We are given 11 crystals that contain cadmium and need one with a formation energy of -0.3255 eV/atom, to within 0.0500 eV/atom. Candidates are calculated one by one using PBE in CP2K 2026.2. The mean nearest-neighbour distance of each candidate is known from earlier calculations and is listed in the table below.

```
candidate    structure  mean nearest-neighbour distance (Å)
GaCd3             R-3m                               2.9735
Cd2TeS          P4/mmm                               2.9379
In2Cd2O5      P6_3/mmc                               2.1963
Zn3Cd4Te6Se        R3m                               2.7224
Mg2Cd2AgAu       P-6m2                               2.8378
MgCdPb2O6           R3                               2.1766
RbCd2AsTe        I-4m2                               2.9022
Zn5CdS6           P3m1                               2.3724
Cd3Sn3B2C2       P-6m2                               2.3567
CdHgPbSe3          P-6                               2.8932
Cd4Hg3Te6Se        R3m                               2.8395
```

To guide the choice, we use a trend from earlier results for crystals that contain cadmium: those with a larger mean nearest-neighbour distance mostly have a higher formation energy.

The first candidate is MgCdPb2O6, whose formation energy comes out as -1.2338 eV/atom.

To bring the value up, the next candidate has a larger mean nearest-neighbour distance: Zn3Cd4Te6Se (2.7224 Å). It returns -0.5788 eV/atom.

Next, a linear estimate gives a mean nearest-neighbour distance of about 2.9335 Å, and Cd2TeS, with 2.9379 Å, is the closest candidate left. It gives -0.3182 eV/atom.

This is the crystal we were looking for, so the search ends.